Which pressure brings PdO (P4_2/mmc) to the wanted bulk modulus

To find the pressure at which the bulk modulus of PdO (P4_2/mmc) comes to 215 GPa (within 3 GPa), I did a series of PBEsol calculations with Quantum ESPRESSO. For the setting itself, the options are limited to 0, 5, 10 and 15 GPa.

Starting at 0 GPa, the calculation gave 191 GPa. After the first result came back too low at an end of the range, the search could only go one way. 5 GPa was next in line and returned 214 GPa. This lands close enough to the target of 215 GPa, and the search ended after two runs.